The lattice parameter c of InCuC2O6 (R-3) is to reach 15.469 Å, within 0.020 Å, by choice of the pressure. Runs use PBEsol in the unnamed plane-wave code. The available settings are limited to 0, 1.5, 3 and 4.5 GPa.

Starting at 0 GPa gives 15.625 Å. The current value is too high. It is known that pressure usually shortens the lattice parameters. The next setting is therefore 1.5 GPa, giving 15.464 Å. The result is within the tolerance, and the search stops. By interpolation, exactly 15.469 Å corresponds to about 1.45 GPa.